# Bulk modulus as a selection criterion for crystals that contain tantalum

Problem: from 9 crystals that contain tantalum, find a crystal with a bulk modulus of 277 GPa (tolerance 5 GPa). The bulk modulus is computed with PET-MAD-S 1.6 in UPET for one candidate at a time.

The formation energy of each candidate is known from earlier calculations and is listed below.

```
candidate    structure  formation energy (eV/atom)
TaSiC2            R-3m                      0.1475
TaMoN2            Pnnm                     -0.8379
TaSiC2           P-4m2                     -0.0069
ZrTa2Au           Ama2                     -0.1293
TiTa2Nb3N6          Cm                     -1.2877
Ta5NbN6             Cm                     -1.2990
TaNb6N7           R-3m                     -1.1189
Zr2Ta2Si3Ge         Pm                     -0.4019
TiTaNbN3          Pmm2                     -1.5378
```

For crystals that contain tantalum, earlier results suggest that a higher formation energy usually comes with a lower bulk modulus, so the choice follows that trend.

The search begins with Zr2Ta2Si3Ge, and the result is 142 GPa. A candidate with a lower formation energy should bring the value up. The next one is Ta5NbN6, whose formation energy is -1.2990 eV/atom, and it gives 273 GPa. Since this value is within the tolerance of the target, the crystal is the one sought, found after two runs.